### A search among crystals of space group Cm for a target formation energy

Which of 10 crystals of space group Cm has a formation energy of -1.007 eV/atom, within a tolerance of 0.080 eV/atom? To answer this, the formation energy of individual candidates is calculated in turn with MACE-MPA-0 in MACE 0.3.16.

For each candidate, the volume per atom has been determined in previous calculations, as summarised in the table below.

```
candidate   volume per atom (Å³)
ScGa5N6                   12.075
Zn3Al2SnO8                11.132
GaAl3As4                  23.586
ZnBeO2                     9.397
Ga5BP3N3                  14.493
AlIn2As2P                 26.317
Zr3NbMo2N6                11.570
Al2Ga4SbP5                22.133
Ta3Nb3CN5                 10.891
VW2Si4Ge2                 13.856
```

As earlier results for crystals of space group Cm show, those with a larger volume per atom mostly have a higher formation energy as well, and this relationship informs the order in which candidates are examined.

The search begins with Al2Ga4SbP5, for which the calculation gives -0.408 eV/atom.

To lower the result, a candidate with a smaller volume per atom is selected, namely Ga5BP3N3 (14.493 Å³). It yields -0.152 eV/atom.

The result for Ga5BP3N3 moved away from the target, contrary to the rule of thumb, which shows that the volume per atom is not the only factor. To lower the result, a candidate with a smaller volume per atom is selected, namely ZnBeO2 (9.397 Å³). It yields -2.181 eV/atom.

A straight line through the last two results places the target at a volume per atom of about 12.346 Å³. Of the remaining candidates, ScGa5N6 comes nearest, with 12.075 Å³, and it gives -0.693 eV/atom.

Drawing a straight line through the two most recent results, the target corresponds to a volume per atom of roughly 11.510 Å³. Among the candidates left, Zr3NbMo2N6, with 11.570 Å³, lies closest, and its calculation gives -0.989 eV/atom.

Zr3NbMo2N6 meets the target with -0.989 eV/atom, after five runs.